Among 12 crystals that contain antimony, the workflow searches for one with a band gap of 0.793 eV within 0.040 eV. The band gap is obtained from PBEsol+D3 calculations in GPAW, one candidate at a time.

Earlier calculations provide the formation energy for every candidate, as shown in the following table.

```
candidate,structure,formation energy (eV/atom)
CuSbCl4,P2/m,-0.74
AlGaInSb3,P3m1,-0.08
CsNa2Sb,Heusler,-0.41
Al4Sb3As,Amm2,-0.16
Zn3Al3SbAs2Se3,Cm,-0.49
In2BiSb,P-4m2,-0.01
AlGaSbAs,R3m,-0.23
AlSb,NiAs type,0.00
AlSb,zinc blende,-0.11
AlSbAs2,P-4m2,0.10
Ga4Sb3As,Amm2,-0.15
CuSbBr4,P2/m,-0.64
```

The choice of candidates is guided by earlier results for crystals that contain antimony: there, a higher formation energy mostly comes with a smaller band gap. For the first candidate, CuSbCl4, the calculation gives 0.896 eV. To bring the value down, the next candidate should have a higher formation energy. The choice is CuSbBr4, at −0.64 eV/atom, which gives 0.776 eV. CuSbBr4 meets the target with 0.776 eV, after two runs.